Which of the crystals of four elements has the wanted maximum zone-centre phonon frequency without LO shift

This entry searches 8 crystals of four elements for one with a maximum zone-centre phonon frequency without LO shift of 680 cm⁻¹, within 10 cm⁻¹. Candidates are calculated one by one with PET-OMat-S in UPET 0.3.1.

The table below gives the volume per atom of every candidate. These values come from earlier calculations.

\begin{tabular}{lr}
\hline
candidate & volume per atom (Å³) \\
\hline
K2OsMoO6 (P4/mmm) & 12.278 \\
Al6Co3PtRu2 (P4/mmm) & 12.836 \\
MgSnTeC (R3m) & 23.471 \\
IrRuSiGe (P4mm) & 13.836 \\
LiTiC2O6 (R32) & 10.252 \\
Ge2SnTe2Se (P3m1) & 28.517 \\
Li2CrGeS6 (R3) & 18.420 \\
Pd2Pt3RuSi3 (Amm2) & 14.681 \\
\hline
\end{tabular}

For crystals of four elements, earlier results indicate that the maximum zone-centre phonon frequency without LO shift is mostly lower where the volume per atom is larger. The search uses this to decide which candidate to try.

The first candidate is IrRuSiGe. Its maximum zone-centre phonon frequency without LO shift is 393 cm⁻¹. Too low. Next is a crystal with a smaller volume per atom, K2OsMoO6 at 12.278 Å³. Result: 648 cm⁻¹. Below the target. A smaller volume per atom is needed, so LiTiC2O6 comes next, with 10.252 Å³. Its result is 1374 cm⁻¹. Status: no match. Expected volume per atom range: 10.252 Å³ to 12.278 Å³, from the results so far and the search rule. Untried candidates in this range: none. Closest result: K2OsMoO6, with 648 cm⁻¹.